This section searches 11 sheets that contain zirconium for an effective electron mass of 1.74 mₑ ± 0.01 mₑ. Calculations use PBE+D3(BJ) in GPAW, one candidate at a time.

For each candidate, the minimum direct gap from earlier calculations is listed below.

```
candidate,form,minimum direct gap (eV)
ZrAsBr,single layer,1.769
ZrHf3Se3S5,2 layers,0.663
ZrGeTe4,single layer,0.705
ZrHf3Se7S,single layer,0.494
Zr2Hf2Se3S5,single layer,0.698
ZrHf2TiS8,2 layers,0.573
ZrHfTiS6,2 layers,1.091
Zr2PtSnS8,single layer,1.026
Zr2Se3S,2 layers,0.398
ZrHf3Se4S4,single layer,0.677
ZrSeS,5 layers,1.152
```

Earlier results for sheets that contain zirconium show that those with a larger minimum direct gap mostly have a larger effective electron mass. This guides the choice of candidates.

The first candidate is Zr2PtSnS8. Its effective electron mass is 0.42 mₑ. Too low. Next candidate with a larger minimum direct gap: ZrAsBr (1.769 eV), result 1.74 mₑ. This crystal fits the search, which ends after two runs.